At which biaxial strain in the (0001) plane does the density of PtSe2 (CdI2 type) reach 10.06 g/cm³, within 0.01 g/cm³? This is determined by calculations with PBE+D3(BJ) in GPAW. No settings other than -3, -2, -1 and 0 % were considered in the calculations.

At -2 %, the first run yields 10.01 g/cm³.

The next run used -3 %, which gave 10.06 g/cm³. This setting was chosen on the side indicated by physics, since stretching a crystal usually lowers its density and the preceding value was too low.

The target 10.06 g/cm³ is thereby reached within the tolerance, and no further runs were made.